# Screening sheets that contain aluminium for a chosen value of the band gap

Among 12 sheets that contain aluminium, the aim is to find one with a band gap of 2.0 eV, within 0.1 eV, calculating one candidate at a time with PBE in GPAW 26.7.0. Values of the mean nearest-neighbour distance, known from earlier calculations, are collected below for all candidates.

\begin{tabular}{lr}
\hline
candidate & mean nearest-neighbour distance (Å) \\
\hline
AlGaCuS4 & 2.2918 \\
AlGa2Sb3Te9 & 2.8764 \\
Al3Ga5Te2Se2S4 & 2.4045 \\
Al2Ge2S5 & 2.5248 \\
Al2Ga4Se3S3 & 2.3855 \\
AlSb & 2.5694 \\
Al4Te2SeS & 2.5217 \\
AlBN2 & 1.5403 \\
Al3BN4 & 1.6265 \\
AlBi2SbTe6 & 2.9276 \\
AlCl3 & 2.3462 \\
ScAl3In2Te6S3 & 2.7049 \\
\hline
\end{tabular}

For sheets that contain aluminium, earlier results indicate that a larger mean nearest-neighbour distance usually comes with a smaller band gap. The search uses this as a guide.

The first candidate is Al4Te2SeS, with a band gap of 1.4 eV. The result is too low, so the next candidate should have a smaller mean nearest-neighbour distance: Al2Ga4Se3S3, at 2.3855 Å, which gives 2.2 eV. Linear estimation from the last two results gives a mean nearest-neighbour distance of about 2.4196 Å. Of the remaining crystals, Al3Ga5Te2Se2S4, at 2.4045 Å, lies nearest, and it yields 1.7 eV. Taken together, the three runs narrow the expected mean nearest-neighbour distance of the wanted crystal to the range between 2.3855 Å and 2.4045 Å, with 2.0 eV as the aim. None of the candidates not yet tried lies in that range, so the search stops here. The closest value obtained was 2.2 eV, for Al2Ga4Se3S3.